At what pressure does H6C14SN2OF2 (P-1) reach a minimum optical phonon frequency of 48.47 cm⁻¹, to within 0.70 cm⁻¹? Calculations with r2SCAN+D3(BJ) in the unnamed plane-wave code can settle this. Only the following settings are available for the runs: 0, 1, 2, 3 and 4 GPa.

Starting at 3 GPa, the run gives 61.26 cm⁻¹. Too high, but a single run doesn't show the trend. A second run at 2 GPa gives 59.61 cm⁻¹. That step went the right way but not far enough, so the next run is further on, at 1 GPa. It gives 57.15 cm⁻¹. Right direction, not far enough yet. The run at 0 GPa gives 48.50 cm⁻¹. The result is within the tolerance around the target, which ends the search after four runs.